Our question: at what share of Al replaced by Sc does the volume per atom of AlAgO2 (R-3m) reach 10.62 Å³, within 0.10 Å³? We answer it with LDA calculations in SIESTA 5.4.2. The available settings are 0, 33.3, 66.7 and 100 %. No values in between can be computed here.

Our starting point is 66.7 %. There the value is 12.28 Å³.

Too high. We need a second point to see which way the value moves. At 0 % it is 10.68 Å³. That meets the tolerance. No further runs are needed.